The search covers 9 crystals of four elements. Target: a band gap of 2.14 eV, tolerance 0.10 eV. Each candidate is calculated separately with LDA in GPAW. Structures: relaxed in advance with r2SCAN, not with the method used for these values.

The table below gives the mean atomic mass of every candidate, which is known beforehand.

| candidate | structure | mean atomic mass (u) |
|---|---|---|
| Sr2NbInO6 | Fm-3m | 47.90 |
| GaInTeSe | Ima2 | 97.78 |
| CaHfAl2O6 | P4/mmm | 36.85 |
| Si4Ge3Pb2C3 | Cm | 65.06 |
| HfTa2MoC4 | Pmm2 | 85.55 |
| Sc3Al2InN6 | Amm2 | 32.31 |
| Sr2ZrHfO6 | P4/mmm | 54.09 |
| AlGaAg2Te4 | I-4 | 102.86 |
| Al2InBiP2 | Cm | 73.29 |

Guide for crystals of four elements: a higher mean atomic mass mostly means a smaller band gap, according to earlier results.

First run: Al2InBiP2, giving 0.35 eV. The last value is too low. Moving to a lower mean atomic mass, the next candidate is CaHfAl2O6, with 36.85 u. It gives 2.09 eV. The target of 2.14 eV is met by this crystal, and the search stops here.